Searching crystals that contain oxygen for a chosen Fermi velocity

This entry searches 9 crystals that contain oxygen for a Fermi velocity of 2.3 ×10⁵ m/s. A deviation of 0.2 ×10⁵ m/s is accepted. Each candidate is calculated in turn with optPBE-vdW in VASP. Earlier calculations give the mean nearest-neighbour distance of each candidate. The table lists these values.

| candidate | structure | mean nearest-neighbour distance (Å) |
|---|---|---|
| CO | zinc blende | 1.90 |
| ZnO | CsCl type | 2.34 |
| CdO | CsCl type | 2.55 |
| NbO2 | R3m | 2.09 |
| SrAgO2 | P4/mmm | 2.27 |
| CuAuO2 | R-3m | 1.92 |
| CdO | rock salt | 2.40 |
| HgO | CsCl type | 2.63 |
| SrCuO2 | P4/mmm | 2.15 |

Among crystals that contain oxygen, a larger mean nearest-neighbour distance mostly goes with a lower Fermi velocity. This rule comes from earlier results. It is used to pick the next candidate.

Candidate one is SrCuO2. The calculated value is 6.4 ×10⁵ m/s.

This is above the target. The next candidate should have a larger mean nearest-neighbour distance. The choice is HgO (2.63 Å), which gives 1.6 ×10⁵ m/s.

If the last two results are joined by a straight line, the target corresponds to a mean nearest-neighbour distance of roughly 2.56 Å. Among those not yet calculated, CdO (CsCl type) (2.55 Å) is nearest, and the result is 1.4 ×10⁵ m/s.

The calculation for CdO (CsCl type) did not bring the target closer. Clearly the mean nearest-neighbour distance does not decide alone. The search continues. A result that is too low calls for a smaller mean nearest-neighbour distance. The candidate CdO (rock salt) has 2.40 Å. It yields 2.1 ×10⁵ m/s.

This is the crystal sought. The search stops after four runs.